### Selection from point defects in crystals that contain molybdenum by change in volume per atom

The aim is to find, among 11 point defects in crystals that contain molybdenum, one with a change in volume per atom of 3.11 %, within 0.10 %. Candidates are calculated one by one with MACE-MPA-0+D3(BJ) in MACE 0.3.16.

Earlier calculations give the distance to the site's neighbours of each candidate:

```json
[
  {"candidate": "WMoSe2S2", "crystal structure": "P3m1", "defect": "I-doped, cell of 24 atoms", "mean distance to neighbours (Å)": 2.76},
  {"candidate": "W3MoSe7S", "crystal structure": "P3m1", "defect": "Sb-doped, cell of 48 atoms", "mean distance to neighbours (Å)": 2.74},
  {"candidate": "W2MoS6", "crystal structure": "Cm", "defect": "Ta-doped, cell of 36 atoms", "mean distance to neighbours (Å)": 2.44},
  {"candidate": "Mo2TeSeS2", "crystal structure": "P3m1", "defect": "Br-doped, cell of 24 atoms", "mean distance to neighbours (Å)": 2.62},
  {"candidate": "WMoTe2Se2", "crystal structure": "P3m1", "defect": "I-doped, cell of 36 atoms", "mean distance to neighbours (Å)": 2.73},
  {"candidate": "Mo4Se3S5", "crystal structure": "P3m1", "defect": "Sb-doped, cell of 36 atoms", "mean distance to neighbours (Å)": 2.74},
  {"candidate": "W3MoTe2Se6", "crystal structure": "P3m1", "defect": "Cl-doped, cell of 48 atoms", "mean distance to neighbours (Å)": 2.49},
  {"candidate": "Mo2TeSe2S", "crystal structure": "P3m1", "defect": "I-doped, cell of 24 atoms", "mean distance to neighbours (Å)": 2.78},
  {"candidate": "W2Mo2Te3Se5", "crystal structure": "P3m1", "defect": "Nb-doped, cell of 36 atoms", "mean distance to neighbours (Å)": 2.67},
  {"candidate": "Mo4Te3Se2S3", "crystal structure": "P3m1", "defect": "Fe-doped, cell of 36 atoms", "mean distance to neighbours (Å)": 2.50},
  {"candidate": "MoSeS", "crystal structure": "Cm", "defect": "P-doped, cell of 24 atoms", "mean distance to neighbours (Å)": 2.41}
]
```

In earlier results for point defects in crystals that contain molybdenum, the change in volume per atom is mostly larger when the distance to the site's neighbours is larger. This is used to choose the next candidate.

First calculated: Cl-doped W3MoTe2Se6, at 0.35 %. Too low. The next choice is Sb-doped W3MoSe7S, whose distance to the site's neighbours is larger at 2.74 Å. It yields 0.25 %. With Sb-doped W3MoSe7S, the result went the wrong way, so the distance to the site's neighbours is not all that counts. The search goes on from here. To bring the value up, I-doped Mo2TeSe2S is taken next, with a larger distance to the site's neighbours of 2.78 Å. It gives 4.28 %. A linear estimate from the last two results gives a distance to the site's neighbours of about 2.77 Å. The closest remaining candidate is I-doped WMoSe2S2 (2.76 Å), which yields 3.06 %. The target value 3.11 % is met by this crystal, and the search stops.